Which of 15 crystals that contain niobium has a formation energy of -1.549 eV/atom, within 0.100 eV/atom? The formation energy is calculated with r2SCAN in VASP, one candidate at a time. Previously calculated mean nearest-neighbour distance per candidate:

| candidate | structure | mean nearest-neighbour distance (Å) |
|---|---|---|
| TiNbCo6 | P4/mmm | 2.512 |
| ZrNbO4 | P-4m2 | 2.053 |
| HfNb2Mo3N6 | P3m1 | 2.203 |
| Zr3NbWMoN6 | Cm | 2.201 |
| Nb3Pt2Mo3 | R32 | 2.608 |
| TiNbRuN3 | P3m1 | 2.095 |
| Hf2NbIrO8 | Cmm2 | 2.012 |
| SrNb2PbO6 | Fm-3m | 2.192 |
| Nb2SiN | Amm2 | 2.285 |
| HfTiNb2N4 | P2/m | 2.172 |
| NbWSiC | R3m | 2.270 |
| TaNbW2S2O6 | Cm | 2.054 |
| ZrTi2NbB8 | Cmmm | 1.978 |
| KSrNbSbO6 | F-43m | 2.179 |
| Ta2Nb2CN3 | P4/mmm | 2.211 |

In earlier results for crystals that contain niobium, a higher formation energy was mostly found together with a larger mean nearest-neighbour distance. This steers the choice.

Started with Nb3Pt2Mo3. Its formation energy comes out at -0.307 eV/atom. Too high, so next a crystal with a smaller mean nearest-neighbour distance: TiNbCo6 (mean nearest-neighbour distance 2.512 Å), which gives -0.054 eV/atom. This went the wrong way. TiNbCo6 does not follow the rule, so there is more to it than the mean nearest-neighbour distance. Search continues. Result above target. Next candidate NbWSiC, whose mean nearest-neighbour distance of 2.270 Å is smaller. It gives -0.144 eV/atom. That is above the target. Moved to a smaller mean nearest-neighbour distance with ZrNbO4, at 2.053 Å. Result: -3.177 eV/atom. From a linear estimate the target should lie at a mean nearest-neighbour distance of about 2.169 Å. The nearest candidate still untried is HfTiNb2N4, at 2.172 Å, which gives -1.592 eV/atom. Match found: this is the crystal that was looked for. Search closed.